This page records a search for the pressure that gives Ga2TeSe (P-6m2) a minimum optical phonon frequency of 34 cm⁻¹, within 1 cm⁻¹. All runs were made with PBE+D3(BJ) in GPAW 26.7.0. Only the settings 0, 2, 4 and 8 GPa can be used for the runs.

A first run at 0 GPa gives 19 cm⁻¹. Too low a value was returned by the first run, made at an extreme setting. This left settings on a single side, of which 4 GPa was taken next. It gave 30 cm⁻¹. The direction was right, but the step was too short. A run further on, at 8 GPa, gives 37 cm⁻¹. The target of 34 cm⁻¹ could not be met within the tolerance. It lies between the results for 4 GPa and 8 GPa, two neighbouring settings, of which 8 GPa comes closer with 37 cm⁻¹. Interpolating linearly between the two results, 34 cm⁻¹ is reached at about 6.3 GPa.

The table below lists every run described above, in the order in which it was performed.

| pressure (GPa) | min. optical phonon at Γ (cm⁻¹) |
|---|---|
| 0 | 19 |
| 4 | 30 |
| 8 | 37 |